Let us ask at what biaxial strain in the (0001) plane the band gap of B (R-3m) equals 1.216 eV, allowing a tolerance of 0.030 eV. The answer comes from calculations with r2SCAN+rVV10, made in VASP. We are restricted to the settings -3, -2, -1 and 0 %, since these are the only ones for which calculations can be run.

The first run, at 0 %, gives 1.574 eV. The first run used a setting at one end of the available range, and its value came out too high. Only the settings on one side of it therefore remain, and the next is -1 %, which gives 1.397 eV. A straight line through the last two points meets the target at about -2.0 %. The nearest available setting, -2 %, yields 1.199 eV. This lies within the tolerance of the target, so the search ends after three runs.